This search looks among 13 crystals that contain platinum for a maximum atomic spin moment of 0.68 μB, within 0.10 μB, calculating one candidate at a time with PBE in the unnamed code.

For the candidates, earlier calculations provide the density of states near the Fermi level listed here.

```
candidate           DOS within 0.2 eV of the Fermi level (states/eV per atom)
VPt3 (Cu3Au type)                                                        1.12
MnCrCd2Pt2 (R3m)                                                         0.59
Ni3Pt (Fm-3m)                                                            1.66
TiAl2Pt (Heusler)                                                        0.68
CoCuAuPt (Pmm2)                                                          0.91
MnCuAuPt (Pmm2)                                                          0.27
Ni3Pt (R-3m)                                                             1.60
VCrPt4 (C2/m)                                                            0.89
Al2CoPt (P4/mmm)                                                         0.32
Fe2Co2Ni3Pt (P4mm)                                                       0.69
CrCd2FePt2 (R3m)                                                         0.79
MnFe2Pt (Pmm2)                                                           0.81
Mn2Fe2Ni5Pt (P4mm)                                                       1.01
```

Among crystals that contain platinum, a higher density of states near the Fermi level has mostly gone with a smaller maximum atomic spin moment in earlier results. The search uses this as a guide.

Starting with CoCuAuPt, the maximum atomic spin moment comes out as 1.97 μB. Since the result is too high, VPt3 is chosen for its higher density of states near the Fermi level (1.12 states/eV per atom). It gives 1.44 μB. Too high. Next comes Ni3Pt (R-3m), whose density of states near the Fermi level is higher at 1.60 states/eV per atom, and it gives 0.75 μB. This matches the target of 0.68 μB within the tolerance, and after three runs the crystal sought has been found.